Finding a target minimum direct gap among crystals of space group R3

The question was which of 12 crystals of space group R3 had a minimum direct gap of 1.0 eV, within 0.1 eV. We calculated the minimum direct gap one candidate at a time, with PBE in GPAW. Earlier work had computed the mean nearest-neighbour distance for all candidates. The values follow.

| candidate | mean nearest-neighbour distance (Å) |
|---|---|
| MgSn2PbO6 | 2.12 |
| Si3C | 1.95 |
| Mg2HfSiO6 | 1.90 |
| Al2SnPbO6 | 1.99 |
| MgCdGe2O6 | 1.96 |
| LaYCr2O6 | 2.05 |
| Mg2ZrSiO6 | 1.90 |
| NaLiTaNbS6 | 2.39 |
| La2LuAlO6 | 2.09 |
| MgGeSn2O6 | 2.09 |
| LuAl2GaS6 | 2.43 |
| Mg2TiSiO6 | 1.88 |

Earlier results for crystals of space group R3 showed a pattern. Those with a larger mean nearest-neighbour distance mostly had a smaller minimum direct gap. This guided the choice.

1. We started with Mg2HfSiO6. It gave 4.8 eV.
2. That was too high. So a crystal with a larger mean nearest-neighbour distance came next: NaLiTaNbS6, with 2.39 Å. It gave 1.0 eV.

That result lay within the tolerance. This was the crystal looked for, found after two runs.